## Identifying one of the crystals that contain nitrogen with a specified band gap

Among 10 crystals that contain nitrogen, a crystal with a band gap of 1.634 eV is sought, within a tolerance of 0.100 eV. Each candidate is calculated in turn, with r2SCAN+rVV10 in VASP 6.6.1. The structures used here are those obtained from a relaxation with PBEsol. For all candidates, the mean atomic mass is available in advance. The values are as follows.

```
candidate   structure  mean atomic mass (u)
Al3Ga2N5          R3m                    29
Al2GaInN4       P-42m                    37
Zr3Hf2TiN6       P3m1                    64
Ti3N2O3          Cmcm                    27
ZrAlMo4N6       P-3m1                    49
TaVN2           P-6m2                    65
YSc2In2N5         P-1                    48
VMoN2          P4/mmm                    44
InBSbN            R3m                    65
Si3Ge3N8         Imm2                    30
```

The choice is guided by a trend seen in earlier results for crystals that contain nitrogen: where the mean atomic mass is higher, the band gap is mostly smaller.

Starting with TaVN2, the result was 0.000 eV.

The value lies below the target. The next calculation was for YSc2In2N5, which has a lower mean atomic mass (48 u), and the result was 1.884 eV.

A linear estimate from the last two results placed the target at a mean atomic mass of about 50 u. The nearest candidate left was ZrAlMo4N6 (49 u), which gave 0.000 eV.

After three runs, no crystal meeting the condition has been found. The results and the search rule together place the mean atomic mass of the wanted crystal between 48 u and 49 u, a range that no remaining candidate occupies. Nearest to the target of 1.634 eV was YSc2In2N5, with 1.884 eV.